We sought the biaxial strain in the (0001) plane at which the band gap of MgZnO2 (R-3m) reaches 2.35 eV, within 0.02 eV, using PBEsol calculations in Quantum ESPRESSO 7.5. Runs can be carried out only at 0, +1.5, +3 and +4.5 %, with no intermediate settings.

At 0 %, the initial run returns 2.60 eV. With the first run placed at one end of the range of settings and its result too high, all remaining candidates lie on a single side. Among them, +1.5 % comes next, and it gives 2.49 eV. According to a linear estimate from the last two runs, the target is reached at about +3.4 %. At +3 %, the closest available setting, we find 2.34 eV. This agrees with the target of 2.35 eV within the tolerance, and the search therefore ends here.

The table below lists all of the runs described above, in the order in which they were carried out.

| strain (%) | band gap (eV) |
|---|---|
| 0 | 2.60 |
| 1.5 | 2.49 |
| 3 | 2.34 |